## Matching a target band gap among crystals that contain scandium

This search looked for a crystal among 11 crystals that contain scandium whose band gap came to 3.419 eV within 0.100 eV, calculating each candidate in turn with revPBE in SIESTA. The geometries used here came from an earlier relaxation with r2SCAN.

The known values of mean atomic mass for the candidates were:

| candidate | structure | mean atomic mass (u) |
|---|---|---|
| Sc2TaNbO8 | Immm | 40.98 |
| ScNbPb2O6 | P4/mmm | 64.83 |
| KScZr2O6 | Amm2 | 36.25 |
| KScTi2O6 | Amm2 | 27.58 |
| Lu3Sc5Te | P-62m | 97.48 |
| ScInO3 | R32 | 41.55 |
| Sc5AlInN7 | Cm | 33.19 |
| KScHf2O6 | Amm2 | 53.70 |
| Lu3Sc5Se | P-62m | 92.07 |
| ScAuC | P6_3mc | 84.65 |
| ScAlAu | P6_3mc | 89.64 |

Among crystals that contain scandium, a higher mean atomic mass had mostly gone with a smaller band gap in earlier results, and the candidates were chosen accordingly.

The first candidate was Lu3Sc5Te, with a band gap of 0.000 eV. A result that low called for a lower mean atomic mass. The next candidate, KScZr2O6, with a mean atomic mass of 36.25 u, gave 3.372 eV. This crystal was the one sought, and no further candidates were examined.